This example asks at which biaxial strain in the (001) plane the band gap of Be2SiSnP4 (I-4) equals 0.93 eV, to within 0.01 eV. We answer it by calculations in VASP 6.6.1 with optB86b-vdW. Calculations are available only at the following settings: 0, +1, +2 and +3 %.

The first run, at +3 %, gives 1.04 eV. Since the first run already sat at one end of the range of settings and its value was too high, the remaining candidates all lie on one side of it. Of these, +2 % comes next, and it gives 0.99 eV. A straight line through the last two runs reaches the target at about +0.8 %. The nearest available setting is +1 %, which gives 0.93 eV. This is within the tolerance of the target, so the search ends here.